Among 11 crystals that contain tellurium, a crystal with a longitudinal speed of sound of 4.26 km/s within 0.06 km/s is sought. The longitudinal speed of sound is calculated for one candidate at a time, with Stillinger-Weber in LAMMPS.

Listed below is the mean nearest-neighbour distance of every candidate, as known from earlier calculations.

```
candidate	structure	mean nearest-neighbour distance (Å)
Zn4TeSeS2	P-4m2	2.4264
Hg4TeSeS2	P1	2.5842
Zn2HgTe3	Imm2	2.6682
Zn2CdTe2Se	P3m1	2.5809
Zn2HgTe2Se	I-4m2	2.5918
CdHg3Te3Se	Cm	2.7166
ZnCd3TeSeS2	Pm	2.5203
ZnCd7Te8	P3m1	2.7687
HgZnTe2	P6_3mc	2.6784
Zn5TeSe4	R3m	2.4715
Cd4HgTe3Se2	Imm2	2.7174
```

A trend is known from earlier results for crystals that contain tellurium: a larger mean nearest-neighbour distance mostly goes with a lower longitudinal speed of sound. It is applied here to guide the choice.

The first candidate is HgZnTe2, with a calculated longitudinal speed of sound of 3.18 km/s. As the last value lies below the target, ZnCd3TeSeS2, with a smaller mean nearest-neighbour distance of 2.5203 Å, follows. It yields 4.40 km/s. As the last value lies above the target, Zn2CdTe2Se, with a larger mean nearest-neighbour distance of 2.5809 Å, follows. It yields 3.90 km/s. No crystal was found. The mean nearest-neighbour distance sought was narrowed to the range from 2.5203 Å to 2.5809 Å by the results and the guiding rule, and no untried candidate falls within it. The closest value, 4.40 km/s, was recorded for ZnCd3TeSeS2.